Among 9 crystals of space group Pm-3n, I'm looking for one whose density comes to 9.0 g/cm³, within 0.2 g/cm³. Method: RPBE in VASP 6.6.1, one candidate per run. Here is the known mean atomic mass for every candidate:

```
candidate	mean atomic mass (u)
Te	127.60
Zn	65.38
Lu	174.97
Tl	204.38
Pd	106.42
Cu	63.55
Mn	54.94
Ti	47.87
Sr	87.62
```

Guide for the choice: in earlier results for crystals of space group Pm-3n, those with a higher mean atomic mass mostly also have a higher density.

1. Tl goes first and comes out at 10.0 g/cm³.
2. The result is above the target, so the next candidate should have a lower mean atomic mass. Lu has 174.97 u and comes out at 9.0 g/cm³.

This result fits, so this crystal is the answer and the search ends.